# Finding the biaxial strain in the (11-20) plane that gives Al2GaIn3Sb6 (P3m1) a chosen density

At which biaxial strain in the (11-20) plane does the density of Al2GaIn3Sb6 (P3m1) come to 5.240 g/cm³, within 0.005 g/cm³? This is answered with calculations using PBEsol in VASP. The choice is limited to -1.5, -1, -0.5 and 0 %, because runs were possible only at these settings.

A first run at 0 % results in 5.212 g/cm³.

Up to this point the value was too low. It is known that stretching a crystal usually lowers its density, so the search moved to -0.5 % and obtained 5.243 g/cm³.

The result lies close enough to 5.240 g/cm³ to count as a match, and the search stopped here.